### Exercise: matching a density within a set of crystals of space group R-3m

Problem: which of 13 crystals of space group R-3m has a density of 9.4 g/cm³, within 0.5 g/cm³? The density is calculated for one candidate at a time with PW91 in SIESTA 5.4.2.

The mean atomic mass of each candidate is already known and listed below.

```
candidate    mean atomic mass (u)
CuPt                        129.3
IrRu                        146.6
LiRhO2                       35.5
Li5Sn2                       38.9
Li5Zn2                       23.6
Cu3Au3Sn2                   127.4
NbMoN2                       54.2
YAlIn2N4                     50.2
MgSnO2                       43.8
LiAlO2                       16.5
Ge2SeS                       64.1
AuPO2                        65.0
La4Hf3TiO14                  62.0
```

Among crystals of space group R-3m, earlier results show that the density is mostly higher where the mean atomic mass is higher. This rule guides the search.

A first calculation on YAlIn2N4 returns 6.7 g/cm³.

Too low, then. Next is AuPO2, whose mean atomic mass of 65.0 u is higher, and it yields 7.9 g/cm³.

To bring the value up, the next candidate has a higher mean atomic mass: Cu3Au3Sn2 (127.4 u). It returns 12.1 g/cm³.

After three runs, the search stops. Given the results and the guiding rule, the wanted crystal should have a mean atomic mass between 65.0 u and 127.4 u, yet no candidate still untried lies in that range. Of all the crystals computed, AuPO2 came closest, with 7.9 g/cm³.